Determination of the biaxial strain in the (100) plane that yields a target in-plane stress in BaCa2AsP (P4mm)

The aim is to identify the biaxial strain in the (100) plane for which BaCa2AsP (P4mm) exhibits an in-plane stress of 0.74 GPa within 0.08 GPa. The calculations employ SevenNet-l3i5 as implemented in SevenNet. In the present work, only the settings -1.6, -0.8, +0.8 and +1.6 % were accessible to calculation.

At -1.6 %, the first result is -0.84 GPa.

The value obtained so far is too low. Since more stretching needs more tensile stress, the next run used -0.8 %, which gave -0.41 GPa.

A linear estimate based on the last two runs places the target near +1.34 %. The closest available setting is +1.6 %, which yields 0.74 GPa.

This meets the target: at +1.6 %, the value is 0.74 GPa, after three runs in total.